## Tuning the volume per atom of Ni4SiGe (P-6m2) through the pressure

For Ni4SiGe (P-6m2), the volume per atom is to be brought to 10.94 Å³, within 0.03 Å³, by varying the pressure. Calculations with PBE in the unnamed code supply the values. The accessible settings are limited to 0, 3, 6, 9 and 12 GPa.

A first calculation at 0 GPa yields 11.49 Å³. It is established that pressure lowers the volume per atom. With the value so far too high, the search continues at 3 GPa. The result is 11.31 Å³. A straight line through the last two runs reaches the target at about 9.2 GPa. The nearest available setting is 9 GPa, which gives 11.00 Å³. The last step went the right way but not far enough. The next run, at 12 GPa, gives 10.86 Å³. The results for 9 GPa and 12 GPa, two neighbouring settings, enclose the target of 10.94 Å³, yet neither is within the tolerance. No setting is found. The best available is 9 GPa, with 11.00 Å³. Linear interpolation between the two suggests about 10.3 GPa.